Problem: which of 12 films that contain zinc has a band gap of 1.46 eV, to within 0.10 eV? We calculate the band gap with PBE in GPAW 26.7.0, one candidate at a time. The mean nearest-neighbour distance of every candidate is already known from previous calculations. The values are collected here:

```json
[
  {"candidate": "Ti2ZnSi(110)", "crystal structure": "Pmmm", "film": "4.5 Å", "mean nearest-neighbour distance (Å)": 2.638},
  {"candidate": "ZnSe(11-20)", "crystal structure": "–", "film": "8 Å, Se at the surface", "mean nearest-neighbour distance (Å)": 2.422},
  {"candidate": "NbZn3(111)", "crystal structure": "Cu3Au type", "film": "9.1 Å", "mean nearest-neighbour distance (Å)": 2.624},
  {"candidate": "Ca2ZnPt(010)", "crystal structure": "Amm2", "film": "8.5 Å", "mean nearest-neighbour distance (Å)": 2.735},
  {"candidate": "ZnTe(11-20)", "crystal structure": "wurtzite", "film": "4.3 Å", "mean nearest-neighbour distance (Å)": 2.587},
  {"candidate": "K4ZnP2(11-20)", "crystal structure": "R-3m", "film": "14.1 Å", "mean nearest-neighbour distance (Å)": 2.797},
  {"candidate": "MgZnIn(001)", "crystal structure": "–", "film": "10 Å, In at the surface", "mean nearest-neighbour distance (Å)": 2.871},
  {"candidate": "ZnCdSe2(11-20)", "crystal structure": "P3m1", "film": "8.4 Å", "mean nearest-neighbour distance (Å)": 2.486},
  {"candidate": "Zn2TeS(11-20)", "crystal structure": "R3m", "film": "8.2 Å", "mean nearest-neighbour distance (Å)": 2.390},
  {"candidate": "ZrHfZn2(110)", "crystal structure": "P4mm", "film": "6.5 Å", "mean nearest-neighbour distance (Å)": 2.776},
  {"candidate": "MgZnSeS(11-20)", "crystal structure": "P3m1", "film": "10.1 Å", "mean nearest-neighbour distance (Å)": 2.380},
  {"candidate": "Li3ZnSn(11-20)", "crystal structure": "R3m", "film": "4.6 Å", "mean nearest-neighbour distance (Å)": 2.713}
]
```

Previous results for films that contain zinc indicate that the band gap is mostly smaller when the mean nearest-neighbour distance is larger. That helps us choose among the candidates.

Starting with ZnTe(11-20), we find a band gap of 2.69 eV.

That is too high, so the next candidate has a larger mean nearest-neighbour distance: MgZnIn(001), with 2.871 Å. It gives 0.00 eV.

The linear estimate through the last two points is a mean nearest-neighbour distance of about 2.717 Å. We calculate Li3ZnSn(11-20), whose mean nearest-neighbour distance of 2.713 Å is closest, and get 0.00 eV.

With the value too low, the next choice is NbZn3(111), which has a smaller mean nearest-neighbour distance of 2.624 Å and gives 0.00 eV.

The search ends here without a match. From the results so far and the rule we used to guide the search, the crystal we want should have a mean nearest-neighbour distance between 2.587 Å and 2.624 Å, but none of the untried candidates falls in that range. The closest result was that of ZnTe(11-20), at 2.69 eV.